The target is an elastic constant C33 of 96 GPa, within 10 GPa, among 10 crystals of space group P3m1. Calculations with PET-OMat-S in UPET 0.3.1 were done for one candidate at a time.

Values of the mean nearest-neighbour distance from earlier calculations are available for all the candidates and are listed in the table.

```
candidate	mean nearest-neighbour distance (Å)
ZnHgSe2	2.55
AlCo2Ag2As	2.44
AlGaIn4Sb6	2.78
CaZnCd2O4	2.14
TiTa4NbC6	2.22
TiNb3Co8	2.49
GaIn5Sb6	2.83
GaNiCu	2.49
CoNiPt	2.52
AlGa2Sb3	2.69
```

Among crystals of space group P3m1, previous results show that the elastic constant C33 is mostly lower where the mean nearest-neighbour distance is larger, so the choice was guided by the mean nearest-neighbour distance.

For the first candidate, GaIn5Sb6, the elastic constant C33 is 79 GPa. Since the result is too low, I moved to AlGaIn4Sb6, whose mean nearest-neighbour distance is smaller at 2.78 Å, and this gives 75 GPa. This is further from the target than before, despite the mean nearest-neighbour distance of AlGaIn4Sb6, so the mean nearest-neighbour distance alone cannot guide the search. I carried on nonetheless. Since the result is too low, I moved to AlGa2Sb3, whose mean nearest-neighbour distance is smaller at 2.69 Å, and this gives 96 GPa. This lies close enough to the target of 96 GPa, so the search ended with this crystal after three runs.